Our target is a volume per atom of 14.959 Å³ for Pt (fcc), with a tolerance of 0.040 Å³. The setting we vary is the pressure, and each run uses r2SCAN in GPAW 26.7.0. In this workflow the setting can take the values 0, 4, 8 and 16 GPa and nothing in between.

Our first setting is 0 GPa. The result is 15.395 Å³. So far the result is too high, and pressure lowers the volume per atom. The search therefore moves to 4 GPa, on the side that corrects this, and obtains 15.174 Å³. A linear estimate based on the last two runs points to about 7.9 GPa. At 8 GPa, the closest setting available, we obtain 14.972 Å³. This meets the target within the tolerance, and the search is complete after three runs.

Here is the full list of runs, kept in the same order as they were made.

```
pressure (GPa)  volume per atom (Å³)
0                             15.395
4                             15.174
8                             14.972
```